## Tuning the mean nearest-neighbour distance of LiCoO2 (R-3m) by pressure

Search over pressure for LiCoO2 (R-3m). Target mean nearest-neighbour distance: 1.9645 Å within 0.0010 Å. Each run is a PBE+U calculation in SIESTA. Calculations can be done for 0, 1.5, 3 and 6 GPa and for no other settings.

First setting 3 GPa. The value comes out as 1.9742 Å. The result is too high. From physics, pressure usually brings the atoms closer together. That points to 6 GPa as the next setting. 6 GPa gives 1.9648 Å. This lies within the tolerance. The search ends.